This memo covers a search through 12 crystals of space group P3m1 for a shear modulus of 67.85 GPa, with a tolerance of 4.00 GPa. I run PET-MAD-S 1.6 calculations in UPET on one candidate at a time.

Earlier calculations give the mean nearest-neighbour distance for each candidate, as follows.

```
candidate   mean nearest-neighbour distance (Å)
CdSnPbTe3                                  3.14
SiGe7                                      2.44
Hg6TeSe2S3                                 2.62
Hf3Al2WC2                                  2.37
Zn4Te2SeS                                  2.47
Mg2SeS                                     2.49
B3SbAsP                                    2.04
Na3Li3P2                                   2.67
TaVC                                       2.09
SiSnC                                      2.10
Cd2HgTe2S                                  2.70
AlCuAgIr                                   2.57
```

Earlier results for crystals of space group P3m1 show that those with a larger mean nearest-neighbour distance mostly have a lower shear modulus. This relation guides the choice among the candidates.

The first candidate is Hg6TeSe2S3, with a shear modulus of 13.61 GPa.

The value lies below the target, which points to a smaller mean nearest-neighbour distance. The next candidate is SiSnC, with 2.10 Å, and it yields 65.04 GPa.

This is the crystal I was looking for, so the search ends here.